### Determination of the number of layers at which As2Se3 (C2/m) attains a target electron affinity

For As2Se3 (C2/m), the number of layers giving an electron affinity of 4.362 eV, with a tolerance of 0.005 eV, was searched for. The calculations were carried out at the PBE+D3(BJ) level using the unnamed code. Only the settings 1, 2, 3 and 4 layers can be used for the runs.

The first run, at 2 layers, gave 4.404 eV.

The first value lies above the target. To establish which way to proceed, a second run was carried out at 1 layer. The result was 4.361 eV. This lies within the tolerance, and the search is ended.